The aim is to find the pressure at which AlGe2SbTe5 (P3m1) has a lattice parameter a of 4.193 Å, within 0.002 Å. Each run is a rev-vdW-DF2 calculation in CP2K. No settings other than 0, 0.5, 1 and 1.5 GPa can be run.

The first run, at 1 GPa, gives 4.200 Å. Because pressure usually shortens the lattice parameters, a value that is too high calls for a move toward 1.5 GPa. That run gives 4.188 Å. Result: no setting within tolerance. Best available is 1.5 GPa at 4.188 Å. The target of 4.193 Å falls between 1 GPa and 1.5 GPa, and a linear fit between them gives about 1.29 GPa.